The question here: at what strain along [001] under uniaxial stress does the density of PaNa3F8 (I4/mmm) reach 4.57 g/cm³, within 0.01 g/cm³? We answer it with PBEsol calculations in the unnamed code. In this set of calculations, runs are possible at -1.2, 0, +1.2 and +2.4 % and nowhere in between.

Our first calculation is at 0 %, and it gives 4.64 g/cm³.

The current value is too high. From physics, stretching a crystal usually lowers its density, so the search moves on to +2.4 %. The result is 4.57 g/cm³.

That meets the target, so we stop after two runs.